## Search among crystals that contain aluminium for a given band gap

Using PBEsol+D3 in SIESTA, the band gap is calculated for candidates from 9 crystals that contain aluminium in turn until one lies within 0.100 eV of 4.572 eV. Each candidate's mean atomic mass is known beforehand and is given in the table below.

| candidate | structure | mean atomic mass (u) |
|---|---|---|
| LaAlO3 | cubic perovskite | 42.8 |
| Al2Ga2Se3S | P3m1 | 57.8 |
| AlGaIn2O6 | P-6m2 | 42.2 |
| AlAgO2 | I-42d | 41.7 |
| Al2TeSe | R3m | 65.1 |
| AlN | rock salt | 20.5 |
| LaAlS3 | R-3c | 52.4 |
| Al2Ga3Sb5 | R3m | 87.2 |
| AlGa3In2N6 | P31m | 45.8 |

The candidates are crystals that contain aluminium. For such crystals that contain aluminium, earlier results link a higher mean atomic mass with a smaller band gap in most cases. The choice relies on this link. LaAlS3 is calculated first and gives 1.258 eV. Below target. Next is AlN, chosen for its lower mean atomic mass (20.5 u), with the result 4.553 eV. This crystal meets the target, which ends the search.